A sequence of runs with r2SCAN+rVV10 in VASP 6.6.1 is carried out to identify the pressure at which the volume per atom of CuSn3O4 (P4mm) equals 15.12 Å³ within 0.09 Å³. The settings considered here are restricted to 0, 1.5, 3 and 6 GPa.

At 6 GPa, a value of 14.52 Å³ is obtained.

It is known that pressure lowers the volume per atom. With the current value too low, the calculation was therefore repeated at 3 GPa, which yielded 15.17 Å³.

With this value, the target of 15.12 Å³ is met within the tolerance, so the search was ended after two runs.